To find where the maximum atomic spin moment of Fe2NiPt (Cmmm) equals 2.629 μB within 0.007 μB, we vary the biaxial strain in the (010) plane and calculate each setting with PBEsol in the unnamed code. We compute this quantity only at -3, -1.5, 0, +1.5 and +3 %.

We start at 0 % and obtain 2.692 μB. Being too high, this result needs a second run to indicate the direction. At +1.5 %, we obtain 2.722 μB. A straight line through the last two runs reaches the target at about -3.2 %. The nearest available setting, -3 %, gives 2.625 μB. The result meets the tolerance, and no further runs are needed.